We search among 13 crystals that contain silicon for a crystal with a minimum direct gap of 3.344 eV, within 0.100 eV. We calculate the minimum direct gap for one candidate at a time with PBE in VASP.

Earlier calculations give the following values of mean nearest-neighbour distance for the candidates.

| candidate | structure | mean nearest-neighbour distance (Å) |
|---|---|---|
| HfSiO4 | P-4m2 | 1.88 |
| Ge2SiN4 | R3m | 1.88 |
| HfSiGe2O8 | C2 | 1.72 |
| TiSiO4 | Pmn2_1 | 1.84 |
| SiGe4 | I-4m2 | 2.46 |
| TiNiSi | half-Heusler | 2.41 |
| SnSiO4 | P-42_1m | 1.85 |
| Si4GePbN8 | R3m | 1.89 |
| TiSi2C3 | I-4m2 | 1.93 |
| Lu2Si3N4O3 | P-42_1m | 1.79 |
| Si2CO6 | C222 | 1.49 |
| Si2GePbO8 | P3 | 1.67 |
| SiGeC14 | Imm2 | 1.60 |

The choice of candidates follows a trend seen in earlier results for crystals that contain silicon. In these, a larger mean nearest-neighbour distance usually comes with a smaller minimum direct gap.

HfSiGe2O8 comes first, with a calculated minimum direct gap of 4.225 eV. Since the result is too high, the next candidate has a larger mean nearest-neighbour distance. HfSiO4 (1.88 Å) gives 2.382 eV. A straight line through the last two results puts the target at a mean nearest-neighbour distance of about 1.80 Å. Of the remaining candidates, Lu2Si3N4O3 comes closest (1.79 Å) and gives 3.295 eV. The crystal thus meets the target of 3.344 eV, and no further candidate is needed.